# The volume per atom of Sn (diamond) as a function of biaxial strain in the (110) plane

Using PET-OMat-S in UPET, I searched for the biaxial strain in the (110) plane that brings the volume per atom of Sn (diamond) to 37.093 Å³, within 0.050 Å³. The available settings are -1, -0.5, 0, +0.5 and +1 %. No runs are possible between or beyond these values.

I started at -1 %, which gave 36.353 Å³. The value so far is too low. Since stretching a crystal usually gives it more volume, I moved to -0.5 %, which gave 36.588 Å³. A linear estimate from the last two runs points to about +0.57 %. I used +0.5 %, the closest available setting, and it gave 37.080 Å³. Since this lies within the tolerance, no further runs were needed. The search took three runs in total.

All runs mentioned so far are listed below in the order in which they were run.

```
strain (%)	volume per atom (Å³)
-1	36.353
-0.5	36.588
0.5	37.080
```